## Adjusting pressure to set the effective hole mass of CaBr2 (rutile)

The aim is to find the pressure at which the effective hole mass of CaBr2 (rutile) equals 1.47 mₑ to within 0.01 mₑ. Calculations were performed with r2SCAN in Quantum ESPRESSO. Calculations are available only at 0, 1, 2 and 3 GPa.

The initial calculation at 1 GPa yields 1.58 mₑ.

This is above the target. A single run does not show which direction to take, so a second run was made at 2 GPa, giving 1.52 mₑ.

From a straight line through the previous two runs, the target is expected at about 2.8 GPa. The next run was therefore made at 3 GPa and gives 1.47 mₑ.

This is within the tolerance, and the search ends after three runs.